For YSc4In3N8 (Pm), the question is which share of In replaced by Al gives a lattice parameter a of 5.572 Å within 0.010 Å. Each run is a SevenNet-l3i5 calculation in SevenNet. The answer is limited to the computed settings, which are 0, 33.3, 66.7 and 100 %.

The search begins at 33.3 % with a result of 5.650 Å.

Above target, direction unknown: a run at 66.7 % gives 5.578 Å.

With this run the target of 5.572 Å is reached within the tolerance, after two runs in all.